### Minimum direct gap of Cr2WSi6 (C222) versus biaxial strain in the (001) plane: search for a target value

We search for the biaxial strain in the (001) plane that brings the minimum direct gap of Cr2WSi6 (C222) to 0.380 eV, within 0.010 eV, using PBE calculations in CP2K. All structures had been relaxed with PBEsol before these calculations. Only the settings -1, 0, +1 and +2 % are accessible to the calculations.

A first run at 0 % gives 0.447 eV.
This is too high, and one run does not show which way to go. A second run at +2 % gives 0.320 eV.
By linear estimate from the last two runs, the target lies at about +1.1 %. The run at +1 %, the nearest setting available, gives 0.378 eV.
This satisfies the target within tolerance, and the search ends.